Target: degree of spin polarisation near the Fermi level = 46 % ± 4 %. Candidates: 12 crystals that contain oxygen. Method: PBE+U in VASP, one candidate per run. The atomic positions and cell shapes come from an earlier relaxation with PBEsol. Known mean atomic mass of the candidates:

```
candidate           mean atomic mass (u)
LaYCo2O6 (P-3m1)                    44.2
Cr2SeO (R-3m)                       49.7
VO2 (rutile)                        27.6
ZnCoPb2O4 (P4/mmm)                  75.3
Mn2SeO (R-3m)                       51.2
CaCoO2 (P4/mmm)                     32.8
CaFeO2 (P4/mmm)                     32.0
TiVO4 (Cmmm)                        27.1
Fe2SeO (R-3m)                       51.7
La2AlRuO6 (P4/mmm)                  50.2
La2HfMnO6 (P4/mmm)                  60.7
TiIn3O6 (R3)                        48.8
```

Among crystals that contain oxygen, a higher mean atomic mass has in earlier results mostly gone with a lower degree of spin polarisation near the Fermi level. The choice of candidates follows this rule.

Calculation begins with La2AlRuO6, which gives 23 %. The value is below the target, which calls for a lower mean atomic mass. LaYCo2O6, at 44.2 u, gives 45 %. This is the crystal sought. The search is complete after two runs.